Search among crystals of space group R-3 for a wanted Debye temperature

The task was to find which of 15 crystals of space group R-3 had a Debye temperature of 554 K, within 20 K. The Debye temperature was calculated with SevenNet-l3i5 in SevenNet 0.13.0 for one candidate at a time. For all candidates, the mean atomic mass was available in advance, as listed in the following table.

| candidate | mean atomic mass (u) |
|---|---|
| Al3InO6 | 29 |
| CdPtCl6 | 65 |
| La2SnPbO6 | 70 |
| HfZnIn2O6 | 57 |
| Mg6TeSO12 | 25 |
| InSbF6 | 44 |
| TaAg2SbO6 | 61 |
| TaNbAg2O6 | 59 |
| Al3GaO6 | 25 |
| La2AlBiO6 | 61 |
| HfMnO3 | 56 |
| Li16Sb2N8O | 18 |
| LiBiO3 | 53 |
| La2TiSnO6 | 54 |
| ScAlIn2O6 | 40 |

For crystals of space group R-3, earlier results had shown that the mean atomic mass and the Debye temperature mostly moved in opposite directions, with a higher mean atomic mass giving a lower Debye temperature. We relied on this when choosing. The calculation for the first candidate, HfMnO3, gave 374 K. Because the last result was too low, ScAlIn2O6, with a lower mean atomic mass of 40 u, was calculated next and gave 552 K. This crystal met the requirement, and no further candidates were checked.